### Li2P3 (C2/m): change in volume per atom as a function of pressure

Which pressure gives Li2P3 (C2/m) a change in volume per atom of -7.556 %? The tolerance is 0.500 %. Runs with PET-OMat-S+D3(BJ) in UPET settle this. The permitted settings are 1.5, 3, 4.5 and 6 GPa. Runs at other settings are not possible.

Starting at 4.5 GPa gives a value of -8.425 %. This falls short of the target. A second setting is tried to see the trend. At 3 GPa the result is -6.039 %. The settings 3 GPa and 4.5 GPa are neighbours among those available. The target of -7.556 % lies between their results. Neither result is within the tolerance. The closer of the two is 4.5 GPa, with -8.425 %. A straight line between the two results reaches the target at about 4.0 GPa.